Which thickness of a film with (110) faces gives MnNi (CsCl type) a mean nearest-neighbour distance of 2.4940 Å, within 0.0005 Å? Runs with MEAM in LAMMPS are used to find it. Runs are available only at 4.1, 8.1, 12.2 and 16.3 Å.

The search starts at 4.1 Å. The result is 2.5040 Å.

The starting setting was the most extreme one available. Its value exceeded the target. Settings on the far side do not exist, so the search moved the other way. With 12.2 Å, the value is 2.4956 Å.

The step went the right way. It did not reach the target, so 16.3 Å is next. It gives 2.4943 Å.

No further runs are needed. The tolerance is met.